# Looking through crystals of space group P-4m2 that contain phosphorus for the right Debye temperature

The task is to find which of 13 crystals of space group P-4m2 that contain phosphorus has a Debye temperature of 256.3 K, within 10.0 K. We shall calculate the Debye temperature with PET-OMAD-S in UPET, taking one candidate after another.

Earlier calculations provide the following values of the volume per atom for the candidates.

| candidate | volume per atom (Å³) |
|---|---|
| Al2PN | 14.78 |
| Ga4SbP2N | 19.26 |
| Al2SbP | 24.43 |
| In2PN | 20.03 |
| AlIn3P4 | 24.04 |
| B2SbP | 14.37 |
| AlGa2InP4 | 21.46 |
| In2AsP | 26.78 |
| AlIn5P6 | 24.49 |
| B2PN | 8.66 |
| Ga2SbP | 24.01 |
| Al2AsP | 21.62 |
| Al4AsP3 | 21.04 |

For crystals of space group P-4m2 that contain phosphorus, earlier results suggest that the Debye temperature is mostly lower where the volume per atom is larger. This is our guide in choosing the next candidate.

Our first calculation is for Al2PN, and it gives 658.7 K.

The result is above the target, so the next candidate should have a larger volume per atom. We choose Al2AsP, with 21.62 Å³, and get 422.0 K.

A straight line through the last two results puts the target at a volume per atom of about 26.41 Å³. Of the crystals left, In2AsP comes nearest, with 26.78 Å³, and it gives 258.7 K.

This is within the tolerance, so this crystal is the one we were looking for.